Determination of the share of N replaced by Se that yields a prescribed lattice parameter b in Zr4HfTiN6 (Cm)

The share of N replaced by Se at which the lattice parameter b of Zr4HfTiN6 (Cm) reaches 3.2092 Å, within 0.0020 Å, is sought here by calculations with r2SCAN in the unnamed code. The settings considered here are restricted to 0, 5.56, 8.33 and 16.67 %.

Starting at 8.33 %, the calculation gives 3.2040 Å.

This value is too low, and a single run does not show in which direction to proceed, so a second run is made at 0 %. It gives 3.1443 Å.

The direction of the previous step was incorrect. At 16.67 %, on the other side, 3.2102 Å is obtained.

The result is therefore sufficiently close to the target of 3.2092 Å, and no further runs were needed.

An exact value of 3.2092 Å would correspond, by interpolation between the runs, to roughly 15.32 %.